Biaxial strain in the (001) plane as a handle on the minimum direct gap of SrF2 (fluorite)

The goal is to find the biaxial strain in the (001) plane at which the minimum direct gap for SrF2 (fluorite) comes to 6.558 eV, within 0.010 eV. I ran PBEsol calculations in Elk 10.4.9 at several settings. The atomic positions and cells were relaxed with PBE first, and the calculations here were run on those structures. Runs are limited to 0, +0.5, +1 and +1.5 %, and no other settings are available.

First run: 0 %, giving 6.755 eV. Since the first run used an extreme setting and its value was too high, the search can only move one way from there. The next run, with +1 %, gave 6.628 eV.

Going by a straight line through the previous two points, the target should be near +1.55 %. At +1.5 %, the nearest setting on offer, the result is 6.562 eV. This one is inside the tolerance, which ends the search.